The volume per atom of Sc4InN5 (I4/m) as a function of biaxial strain in the (100) plane

The aim was to find the biaxial strain in the (100) plane at which the volume per atom of Sc4InN5 (I4/m) came to 11.395 Å³, within 0.020 Å³. The runs used PET-OMat-S+D3(BJ) in UPET. Only a fixed set of settings was available for the simulations: -2.4, -1.6, -0.8 and 0 %.

Starting at 0 %, the calculation returned 11.518 Å³. With the current value too high, the search drew on a basic fact: stretching a crystal usually gives it more volume. Following it, the next run was made at −1.6 % and gave 11.264 Å³. According to a linear estimate from the last two points, the target lay at about −0.77 %. The run at −0.8 %, the nearest setting, gave 11.389 Å³. That was close enough to 11.395 Å³, and the search ended after three runs.